## Finding a crystal with a given shear modulus among crystals of space group R-3

Among 8 crystals of space group R-3, the one with a shear modulus of 43 GPa is to be found, to within 1 GPa. The candidates are calculated one at a time in GPAW with PBEsol. From earlier calculations, the volume per atom is already available for every candidate. These values are shown below.

| candidate | volume per atom (Å³) |
|---|---|
| AlInB2O6 | 9.16 |
| Al6Ru | 14.95 |
| PdPt2Te6 | 23.98 |
| CaMgGe2O6 | 12.32 |
| GePbB2O6 | 11.03 |
| Ge | 20.58 |
| CaAl2SnO6 | 12.42 |
| Y2ScAlO6 | 11.25 |

In earlier results for crystals of space group R-3, crystals with a larger volume per atom mostly showed a lower shear modulus. Candidates are therefore picked with this trend in mind.

First, Al6Ru is calculated, and a value of 69 GPa is found.

A larger volume per atom should bring the value down, so Ge is chosen, with 20.58 Å³. Its result is 43 GPa.

Since the result is close enough to the target, 43 GPa, this crystal is taken as the answer.